Search over number of layers for a chosen electron affinity of MoTe2 (P6_3/mmc)

The electron affinity of MoTe2 (P6_3/mmc) depends on the number of layers. The aim is a value of 4.070 eV, within 0.008 eV. The runs use rVV10 in Quantum ESPRESSO. Calculations are available only at 1, 2, 3 and 4 layers.

At 1 layer, the first run gives 4.009 eV.
A value that is too low came from the first run. That run used a setting at the end of the range. The remaining candidates all lie on one side. 3 layers comes next. The result is 4.136 eV.
The results at 1 layer and 3 layers bracket the target. A run at 2 layers lies between them. It yields 4.066 eV.
The target of 4.070 eV is reached within the tolerance. The search ends after three runs.